For TaNbSe5 (Cm), we look for the strain along [001] under uniaxial stress that gives a uniaxial stress of −0.34 GPa within 0.05 GPa. The uniaxial stress is calculated with PBE, using VASP 6.6.1. Runs can be done at -3, -1.5, +1.5 and +3 %, and at no other setting.

Starting at +3 %, the calculation gives 0.39 GPa. The next run uses −1.5 % and gives −0.32 GPa. This choice follows from two facts: the value so far is too high, and more stretching needs more tensile stress. This lies within the tolerance around the target, and the search is complete after two runs.